### Picking a crystal by elastic constant C13 among crystals that contain cadmium

Among 8 crystals that contain cadmium, I looked for one with an elastic constant C13 of 78 GPa, give or take 2 GPa. Each candidate was calculated separately with MACE-MPA-0 in MACE.

Earlier calculations give the following formation energy for the candidates:

```
candidate           formation energy (eV/atom)
Mg6CdS7 (R-3m)                          −1.291
Zn2CdO3 (P3m1)                          −1.388
La2CdSiO6 (R-3)                         −2.894
Ca8MgCdSe10 (P3m1)                      −1.690
Cd2Hg2TeS3 (P3m1)                       −0.317
Ca2Zn2CdO5 (R3m)                        −1.967
Cd2AsBr (R-3m)                          −0.357
MgZn2CdO4 (R3m)                         −1.724
```

Earlier results for crystals that contain cadmium show that a higher formation energy mostly goes with a lower elastic constant C13, so that's a useful guide for picking the next candidate. The first calculation is for Cd2AsBr. It gives 27 GPa. That's too low, so next is a crystal with a lower formation energy: Ca2Zn2CdO5, at −1.967 eV/atom. It gives 60 GPa. A straight line through the last two results puts the target at a formation energy of about −2.845 eV/atom. Of the candidates left, La2CdSiO6 is closest (−2.894 eV/atom), and it gives 88 GPa. After three runs, I have to report that the search came up empty. The results and the search rule both point to a formation energy somewhere between −2.894 eV/atom and −1.967 eV/atom, and there's no untried candidate in that interval. La2CdSiO6's value of 88 GPa was the nearest we got.